**The pressure that gives HgCdSe2 (P-4m2) a chosen mean nearest-neighbour distance**

Runs with Stillinger-Weber in LAMMPS search for the pressure that brings the mean nearest-neighbour distance of HgCdSe2 (P-4m2) to 2.580 Å, within 0.003 Å. The available settings are 0, 1, 2, 3 and 4 GPa, and nothing in between can be run.

A first calculation at 0 GPa returns 2.624 Å. Current value: too high. It is known that pressure usually brings the atoms closer together. Accordingly, 1 GPa comes next and gives 2.608 Å.

A straight line through the last two runs reaches the target near 2.8 GPa. The nearest available setting is 3 GPa, which gives 2.579 Å. This lies within the tolerance. Done in three runs.